I need the biaxial strain in the (001) plane at which ScAlN2 (P4/mmm) has a mean nearest-neighbour distance of 2.1473 Å, with a tolerance of 0.0020 Å. To find it I ran PBEsol calculations in VASP 6.6.1 at several settings. For this check, calculations are possible at 0, +1.2, +2.4 and +3.6 % only, and I cannot add intermediate settings.

My first setting was +1.2 %, which gives 2.1409 Å.
This is below the target, but one run alone does not show the trend. The second run, at +2.4 %, gives 2.1255 Å.
Wrong direction. The next run is at 0 %, on the other side, with 2.1473 Å.
The result is within tolerance of the target, so no further runs are needed. Total: three runs.